The search looks among 13 crystals that contain boron for one with a band gap of 4.5 eV, to within 0.2 eV. Candidates are calculated one after the other with HSE03 in VASP 6.6.1. The calculations start from structures that had already been relaxed with rev-vdW-DF2. Already available for all candidates is the mean atomic mass, listed here:

```
candidate	structure	mean atomic mass (u)
AlB5N6	Amm2	13.8
AlB3PN3	P-6m2	16.6
BN	Fmm2	12.4
BN	rock salt	12.4
BAs	P6_3/mmc	42.9
BN	WC type	12.4
BSb	P-6m2	66.3
BAs	P-6m2	42.9
GaB3P2N2	P-6m2	24.0
BP	P-6m2	20.9
AlB3P2N2	P-6m2	18.7
BN	P6_3/mmc	12.4
BN	P-6m2	12.4
```

The choice is guided by a trend seen in earlier results for crystals that contain boron: those with a higher mean atomic mass mostly show a smaller band gap.

For the first candidate, AlB3PN3, the result is 1.1 eV. To bring the value up, a crystal with a lower mean atomic mass is chosen: BN (Fmm2), at 12.4 u. It gives 4.4 eV. That matches the target of 4.5 eV, and the search stops with this crystal.